Finding a crystal with a target formation energy among crystals that contain lead

Which of 14 crystals that contain lead has a formation energy of -2.60 eV/atom, within 0.10 eV/atom? We calculate the formation energy of one candidate at a time with PBEsol in VASP 6.6.1.

The table below shows the volume per atom of every candidate, taken from earlier calculations.

```
candidate      structure  volume per atom (Å³)
Zr2SnPbO6            R3m                 14.52
Sn3PbTe4           Pm-3m                 31.61
La2TiPbO6         P4/mmm                 14.15
Pb3Te2Se           P-6m2                 31.99
FeGePb              Ima2                 17.38
Ba4ZrHfPb2O12     I4/mmm                 15.09
Ba4HfSnPb2O12     I4/mmm                 14.96
ZrNbPb2O6            R3m                 13.83
CaZr2PbO6           P4mm                 14.23
LaNbPb2O6           Amm2                 17.55
CaPbC2O6             R-3                 13.33
Zn4Ge2SnPbAs8         C2                 24.06
Pb2SeS             Fd-3m                 27.04
Pb2HN               R-3m                 16.84
```

For crystals that contain lead, earlier results link the two properties: where the volume per atom is larger, the formation energy is mostly higher too. That pattern steers the search.

1. First up is CaZr2PbO6, yielding -2.93 eV/atom.
2. To raise the value, we try Pb2HN, with a volume per atom of 16.84 Å³, which is larger. It returns 0.47 eV/atom.
3. Drawing a straight line through the latest two points, we expect the target at a volume per atom of about 14.48 Å³. Zr2SnPbO6, with 14.52 Å³, is the nearest choice and returns -2.57 eV/atom.

With that, the search finds its crystal and ends.